Effect of biaxial strain in the (10-10) plane on the strain normal to the plane of ZnS (P6_3mc)

The aim is to find the biaxial strain in the (10-10) plane at which the strain normal to the plane of ZnS (P6_3mc) reaches -0.59 %, within 0.10 %. This is determined by calculations with Stillinger-Weber in LAMMPS 22 Jul 2025. The setting can take only the values -1, -0.5, +0.5 and +1 %, and no others are available for calculation.

At +1 %, the first run yields -1.10 %. At this stage the result was too low. It is known that a crystal that is stretched in a plane usually gets thinner across it. Accordingly, the search moved to +0.5 %, where the calculated value was -0.56 %.

This meets the target: at +0.5 % the value is -0.56 %, after two runs. By interpolation between the calculated points, the setting for exactly -0.59 % is about +0.528 %.